Among 11 crystals with the zinc-blende structure, one was sought whose lattice parameter a came to 5.953 Å, to within 0.080 Å. The candidates were calculated one by one with vdW-DF-cx, using SIESTA 5.4.2. Already known for all candidates was the mean atomic mass, as shown in the following table.

```
candidate  mean atomic mass (u)
GaP                       50.35
ZnSe                      72.18
InP                       72.90
InSb                     118.29
ZrSi                      59.65
BN                        12.41
SiC                       20.05
GaGe                      71.18
TiGe                      60.25
GaBi                     139.35
GePb                     139.91
```

Among crystals with the zinc-blende structure, a higher mean atomic mass had mostly gone with a larger lattice parameter a in earlier results. The choice of candidates followed this trend.

A first calculation, for GaGe, gave a lattice parameter a of 5.768 Å. As the value was below the target, InP was calculated next, having a higher mean atomic mass, 72.90 u. It gave 5.933 Å. This result met the target of 5.953 Å within the tolerance, so the crystal sought had been identified after two runs.